Using VASP 6.6.1 with PBEsol, we calculate the formation energy of 13 crystals of space group Cm one at a time, until one reaches -1.531 eV/atom within 0.080 eV/atom. Below, each candidate is listed with its mean nearest-neighbour distance from earlier calculations.

```json
[
  {"candidate": "AlIn3As4", "mean nearest-neighbour distance (Å)": 2.5441},
  {"candidate": "AlGaIn2AsP3", "mean nearest-neighbour distance (Å)": 2.4330},
  {"candidate": "Mg2GeSnO6", "mean nearest-neighbour distance (Å)": 1.8716},
  {"candidate": "MgCd2O3", "mean nearest-neighbour distance (Å)": 2.0640},
  {"candidate": "HfTiN2O", "mean nearest-neighbour distance (Å)": 2.0244},
  {"candidate": "MgZn3O4", "mean nearest-neighbour distance (Å)": 1.9692},
  {"candidate": "Mg3Hg3Se2S4", "mean nearest-neighbour distance (Å)": 2.5055},
  {"candidate": "Ga2In5Ag3Au2", "mean nearest-neighbour distance (Å)": 2.7356},
  {"candidate": "TaNb5AsP5", "mean nearest-neighbour distance (Å)": 2.5233},
  {"candidate": "Mo2As3P", "mean nearest-neighbour distance (Å)": 2.4725},
  {"candidate": "MgCdCuO3", "mean nearest-neighbour distance (Å)": 1.9853},
  {"candidate": "TaNbAl2O8", "mean nearest-neighbour distance (Å)": 1.8643},
  {"candidate": "AlGa3Sb4", "mean nearest-neighbour distance (Å)": 2.6487}
]
```

Among crystals of space group Cm, a larger mean nearest-neighbour distance has mostly gone with a higher formation energy in earlier results, and the search uses this as a guide.

We start with Ga2In5Ag3Au2, which gives -0.018 eV/atom.

Too high. Moving to a smaller mean nearest-neighbour distance, we try MgCd2O3 (2.0640 Å) and get -1.560 eV/atom.

That matches the target of -1.531 eV/atom, and the search among crystals stops here.